The goal was to find, among 12 crystals of three elements, a crystal with an effective electron mass of 0.35 mₑ, give or take 0.02 mₑ. Candidates were calculated one by one with PBEsol+D3(BJ) in GPAW. The table below shows the minimum direct gap for every candidate, taken from earlier calculations.

| candidate | minimum direct gap (eV) |
|---|---|
| NaAsF6 (R-3) | 5.4 |
| KMgF3 (cubic perovskite) | 7.6 |
| CaMg2Bi2 (P-3m1) | 0.8 |
| Al2SeS (P6_3mc) | 2.2 |
| Al2SbAs (R3m) | 0.6 |
| MgHgS2 (P-4m2) | 1.2 |
| AgHF2 (R-3m) | 1.4 |
| B4PN3 (P-6m2) | 0.4 |
| CaMg2As2 (P-3m1) | 1.8 |
| InHF2 (P4/mmm) | 2.2 |
| CaMg2Sb2 (P-3m1) | 1.4 |
| ZnHgS2 (P-4m2) | 0.6 |

Among crystals of three elements, a larger minimum direct gap had mostly gone together with a larger effective electron mass in earlier results. The search made use of this.

Al2SeS was calculated first. Its effective electron mass came to 0.46 mₑ. With the result too high, the next pick was MgHgS2, whose minimum direct gap was smaller at 1.2 eV. It gave 0.15 mₑ. According to a linear estimate, the target corresponded to a minimum direct gap of about 1.8 eV. The best match left was CaMg2As2, at 1.8 eV, giving 0.36 mₑ. The match was close enough to 0.35 mₑ, and the search among the crystals ended with this one.